### Screening of films with (110) faces for electron affinity

Which of 11 films with (110) faces has an electron affinity of 4.5 eV, within 0.1 eV? The electron affinity is calculated for one candidate at a time with r2SCAN in VASP 6.6.1. The crystal structures were relaxed beforehand with PBE. For each candidate, the band gap from earlier calculations is as follows.

| candidate | crystal structure | film | band gap (eV) |
|---|---|---|---|
| SiCO4(110) | C222_1 | 4.5 Å | 7.1 |
| Sn(110) | diamond | 14.1 Å, H-capped | 0.2 |
| Si4SO7(110) | – | 12 Å, S at the surface | 3.6 |
| In2SbAs(110) | – | 9 Å, As at the surface | 0.8 |
| TiSnS4(110) | Imma | 10.2 Å | 1.1 |
| RbNaTiF6(110) | F-43m | 12.0 Å | 4.8 |
| SiGeO4(110) | C222_1 | 15.2 Å | 4.8 |
| CdS(110) | zinc blende | 16.7 Å | 1.8 |
| CdPdO2(110) | Pmna | 5.3 Å | 1.0 |
| SiO2(110) | I-4 | 18.8 Å | 4.3 |
| Si(110) | diamond | 5.8 Å, H-capped | 1.7 |

Earlier results for films with (110) faces show that those with a larger band gap mostly have a smaller electron affinity, which guides the choice of candidates.

1. SiO2(110) is taken first and gives 4.1 eV.
2. Since the value is too low, Si4SO7(110) follows, with its smaller band gap of 3.6 eV. The result is 3.9 eV.
3. Against the rule of thumb, Si4SO7(110) lies further from the target, a sign that band gap is not all that counts. Since the value is too low, CdS(110) follows, with its smaller band gap of 1.8 eV. The result is 4.5 eV.

The search ends here, as this crystal fulfils the requirement.